This section searches 12 crystals that contain aluminium for one with an effective hole mass of 1.304 mₑ, to within 0.070 mₑ. Candidates are calculated one at a time with PBEsol in SIESTA. Before these calculations, the structures were relaxed with a different method, PBE. For each candidate, the minimum direct gap is already known from earlier calculations. These values are listed below.

| candidate | structure | minimum direct gap (eV) |
|---|---|---|
| ScAlO3 | R3c | 4.727 |
| YAl2BiO6 | R32 | 2.519 |
| AlGa5As3P3 | Pm | 1.033 |
| ScAlO3 | C2/m | 3.970 |
| CaAl2S4 | spinel | 2.559 |
| LaYAl2O6 | P-3m1 | 3.505 |
| Al3GaO6 | R3 | 4.499 |
| Al3InP4 | P3m1 | 1.607 |
| Ti2AlPd2P | R3m | 0.546 |
| AlIn4P5 | R3m | 0.806 |
| Y3Al3In2N8 | Pm | 1.351 |
| Ti2AlNi2P | R3m | 0.371 |

Earlier results suggest a useful rule for crystals that contain aluminium: where the minimum direct gap is larger, the effective hole mass is mostly larger as well. The search followed this rule in choosing candidates.

The first calculation is made for AlIn4P5 and gives 0.161 mₑ. Since the result lies below the target, the next candidate should have a larger minimum direct gap. This is LaYAl2O6, with 3.505 eV, and its calculation gives 1.624 mₑ. A linear estimate from the two most recent results places the target near a minimum direct gap of 2.915 eV. Among the crystals left, CaAl2S4, with 2.559 eV, is closest and yields 1.832 mₑ. The calculation for CaAl2S4 departs from the expected trend and moves away from the target. This indicates that other factors besides the minimum direct gap play a part. The search continues with the remaining candidates. Since the result lies above the target, the next candidate should have a smaller minimum direct gap. This is Y3Al3In2N8, with 1.351 eV, and its calculation gives 1.370 mₑ. With this result the search is complete: this crystal is the one that was looked for, and it took four runs to find it.